### Screening films that contain strontium for a given surface energy

The aim here is to find, among 11 films that contain strontium, one with a surface energy of 0.968 J/m² to within 0.040 J/m². Each candidate is calculated in turn using MACE-MPA-0+D3(BJ) in MACE 0.3.16. For reference, the following table lists the mean nearest-neighbour distance of each candidate, taken from earlier calculations.

```json
[
  {"candidate": "SrLi4N2(110)", "crystal structure": "I4_1/amd", "film": "6.7 Å", "mean nearest-neighbour distance (Å)": 1.980},
  {"candidate": "SrCa3O4(010)", "crystal structure": "C2/m", "film": "5.2 Å", "mean nearest-neighbour distance (Å)": 2.339},
  {"candidate": "Sr2ZrSnO6(100)", "crystal structure": "I4/m", "film": "11.6 Å", "mean nearest-neighbour distance (Å)": 2.139},
  {"candidate": "Sr2GaSbO6(100)", "crystal structure": "I4/m", "film": "5.5 Å", "mean nearest-neighbour distance (Å)": 2.021},
  {"candidate": "SrSi2(001)", "crystal structure": "P4_132", "film": "8.1 Å", "mean nearest-neighbour distance (Å)": 2.636},
  {"candidate": "SrTe(110)", "crystal structure": "rock salt", "film": "11.9 Å", "mean nearest-neighbour distance (Å)": 3.266},
  {"candidate": "SrCaPCl(110)", "crystal structure": "P4/mmm", "film": "6.1 Å", "mean nearest-neighbour distance (Å)": 2.874},
  {"candidate": "Sr2TaGaO6(100)", "crystal structure": "I4/m", "film": "8.3 Å", "mean nearest-neighbour distance (Å)": 2.037},
  {"candidate": "SrSnO3(100)", "crystal structure": "Pnma", "film": "5.8 Å", "mean nearest-neighbour distance (Å)": 2.107},
  {"candidate": "BaSrZr2O6(100)", "crystal structure": "I-42m", "film": "5.9 Å", "mean nearest-neighbour distance (Å)": 2.124},
  {"candidate": "Sr2ZrHfO6(100)", "crystal structure": "I4/m", "film": "8.6 Å", "mean nearest-neighbour distance (Å)": 2.130}
]
```

For films that contain strontium, a larger mean nearest-neighbour distance has mostly gone along with a lower surface energy in earlier results. That trend guides which candidate to try.

First up is SrLi4N2(110), which gives 1.740 J/m².

The last result is too high, which points to a crystal with a larger mean nearest-neighbour distance. For SrCaPCl(110), with 2.874 Å, we get 0.501 J/m².

The last two results, joined by a straight line, suggest a mean nearest-neighbour distance of about 2.537 Å. The closest remaining match is SrSi2(001), with 2.636 Å, giving 0.991 J/m².

That makes it the crystal the search was after, and it ends after three runs.